Calculations with r2SCAN in VASP 6.6.1 were run to find the pressure that brought the volume per atom of Tl (hcp) to 28.6 Å³ within 0.1 Å³. Only the settings 0, 0.5, 1 and 2 GPa were available for runs.

At 0 GPa, the initial run yielded 30.3 Å³. The last result was too high. The next setting, 1 GPa, was chosen on the side indicated by the fact that pressure lowers the volume per atom. It gave 29.4 Å³.

A straight line through the last two runs reached the target at about 1.89 GPa. The nearest available setting was 2 GPa, which gave 28.6 Å³. This satisfied the target value, 28.6 Å³, within the tolerance. The search was stopped after three runs.